Among 11 crystals that contain platinum, a crystal with a Debye temperature of 366.6 K, within 4.0 K, was sought. Candidates were calculated one after another using EAM in LAMMPS. The following values of volume per atom, one per candidate, came from earlier calculations.

```
candidate           volume per atom (Å³)
Ta3Pt (Pm-3n)                      18.12
CoNiPt2 (P2/m)                     12.79
Fe6Co5Pt (Pmmm)                    11.41
Co2Cu2Pt (R3m)                     12.09
FeCoNiPt (P4mm)                    11.85
CoNi6Pt (Fm-3m)                    11.13
Co9Ni2Pt (P4/mmm)                  11.33
Co4NiCu2Pt (P2/m)                  11.55
Ni2PdPt (C2/m)                     12.84
TiFeNi3Pt3 (P-4m2)                 12.94
NiCu2Pt (Cm)                       11.73
```

Earlier results for crystals that contain platinum showed that those with a larger volume per atom mostly had a lower Debye temperature. This guided the choice of candidates.

Starting with TiFeNi3Pt3, the result was 279.2 K. Being too low, the value called for a crystal with a smaller volume per atom. CoNi6Pt, at 11.13 Å³, was chosen and gave 388.0 K. The last two results, joined by a straight line, suggested a volume per atom of about 11.49 Å³. The next run was therefore for Co4NiCu2Pt, at 11.55 Å³, and gave 342.3 K. A straight line through the last two results put the target at a volume per atom of about 11.33 Å³. Of the remaining candidates, Co9Ni2Pt came nearest, with 11.33 Å³, and it gave 364.4 K. The tolerance was met with this crystal, and the search ended.